At which biaxial strain in the (0001) plane does the band gap of WMoSeS3 (P3m1) come to 0.499 eV, within 0.010 eV? This was determined from rev-vdW-DF2 calculations in CP2K 2026.2. Structural relaxation was done separately with PBE+D3(BJ), and the relaxed structures were used as input. It should be kept in mind that calculations are possible at -1.6, -0.8, 0 and +0.8 % and at no other settings.

Starting at 0 %, the result is 0.373 eV.

Too low a value is obtained. To find the direction, a further run was made at +0.8 %, with a result of 0.209 eV.

From a straight line through the two most recent results, the target should be met near −0.61 %. The run was made at −0.8 %, the nearest possible setting, giving 0.505 eV.

This falls within the tolerance, so the search is complete after three runs.